Which of these 11 crystals of space group P2/m has a density of 4.42 g/cm³, within 0.20 g/cm³? We find out by calculating density for one candidate after another with SevenNet-l3i5 in SevenNet 0.13.0.

We already have the mean atomic mass for every candidate, listed below.

| candidate | mean atomic mass (u) |
|---|---|
| CuAgAu2Sn4 | 130 |
| Co2NiRuSi8 | 42 |
| Fe2CoNi | 57 |
| Sc2GaInN4 | 41 |
| MnCoB8 | 20 |
| CoNi2Cu | 60 |
| Ti6P5C | 38 |
| FeCoNi | 58 |
| FeNiPt2 | 126 |
| Mg5ZnO6 | 24 |
| Zr3Hf2Ti3N8 | 55 |

Here's a helpful pattern: among crystals of space group P2/m, the mean atomic mass and the density tend to rise together. A higher mean atomic mass mostly means a higher density.

1. The first candidate is Sc2GaInN4, which gives 5.94 g/cm³.
2. The value being too high, the search turns to Mg5ZnO6, which has a lower mean atomic mass (24 u). Its calculated value is 4.02 g/cm³.
3. Since the result is below the target, we pick Ti6P5C with its higher mean atomic mass of 38 u. That gives 4.32 g/cm³.

This one meets the target of 4.42 g/cm³ within the tolerance, which makes it the crystal we were after.